Setting the effective hole mass of HfTiO4 (Pmc2_1) through the biaxial strain in the (100) plane

For HfTiO4 (Pmc2_1), I look for the biaxial strain in the (100) plane at which the effective hole mass comes to 3.948 mₑ, within 0.050 mₑ, using PBEsol in the unnamed code. I can run the calculations at -1.5, -0.75, 0, +0.75 and +1.5 % and at no other settings.

At 0 %, the first run comes out at 3.724 mₑ. Too low so far, and one point does not show which way to move. A second run at −0.75 % gives 3.947 mₑ. This lies within the tolerance, so I stop the search.